# Which biaxial strain in the (0001) plane gives the wanted c-axis product of resistivity and mean free path for Ru (hcp)

The task is to find the biaxial strain in the (0001) plane at which the c-axis product of resistivity and mean free path of Ru (hcp) reaches 3.963 ×10⁻¹⁶ Ω m², within 0.008 ×10⁻¹⁶ Ω m². Calculations with PBEsol in Quantum ESPRESSO 7.5 answer it. The search is limited to 0, +1, +2 and +3 %. Runs cannot be made at any other setting.

The first run is at 0 %. It gives 3.812 ×10⁻¹⁶ Ω m². No setting lies past the one used first. That first value was too low. The search can therefore move in one direction only. It moves to +1 %, which gives 3.849 ×10⁻¹⁶ Ω m². The last step went the right way. It did not go far enough. The next run is at +2 %. It gives 3.906 ×10⁻¹⁶ Ω m². The last two runs suggest, on a straight line, a setting of about +3.0 %. The nearest available one is +3 %. At +3 %, the value is 3.966 ×10⁻¹⁶ Ω m². The result meets the target of 3.963 ×10⁻¹⁶ Ω m² within the tolerance. The search stops after four runs.